One at a time, 12 crystals of space group Cm are examined with PBEsol in the unnamed code to find a crystal whose maximum zone-centre phonon frequency without LO shift comes to 410.43 cm⁻¹, within 30.00 cm⁻¹.

The following table gives the bulk modulus for every candidate, taken from earlier calculations.

<table>
<tr><th>candidate</th><th>bulk modulus (GPa)</th></tr>
<tr><td>ZnCdHg4Se6</td><td>53.3</td></tr>
<tr><td>Al5Ga3As4N4</td><td>96.3</td></tr>
<tr><td>Sc2TiSnO7</td><td>128.5</td></tr>
<tr><td>SiGe3Sn2N8</td><td>214.5</td></tr>
<tr><td>ZnCdHg4Te6</td><td>43.0</td></tr>
<tr><td>MgHgS2</td><td>58.1</td></tr>
<tr><td>Al2InSb2As</td><td>54.5</td></tr>
<tr><td>ZnCdHg4S6</td><td>62.6</td></tr>
<tr><td>Mg2Cd3Te3Se2</td><td>42.5</td></tr>
<tr><td>Sc3AlBN5</td><td>185.2</td></tr>
<tr><td>AlGa3Bi2As2</td><td>52.8</td></tr>
<tr><td>Al4AsP3</td><td>83.1</td></tr>
</table>

In crystals of space group Cm, as earlier calculations show, a higher bulk modulus mostly coincides with a higher maximum zone-centre phonon frequency without LO shift. The search takes this tendency as its guide. For Sc2TiSnO7, the first crystal examined, the result is 924.85 cm⁻¹. Since the value is too high, the next candidate should have a lower bulk modulus. ZnCdHg4Te6, with 43.0 GPa, gives 167.44 cm⁻¹. A linear estimate from the last two results gives a bulk modulus of about 70.4 GPa. ZnCdHg4S6 is nearest among those left. Its bulk modulus is 62.6 GPa, and it gives 299.30 cm⁻¹. Linear estimation gives a bulk modulus of about 79.1 GPa for the target. Among the candidates left, Al4AsP3 lies nearest at 83.1 GPa, and its result is 430.37 cm⁻¹. This is the crystal the search was meant to find, and it took four runs to reach it.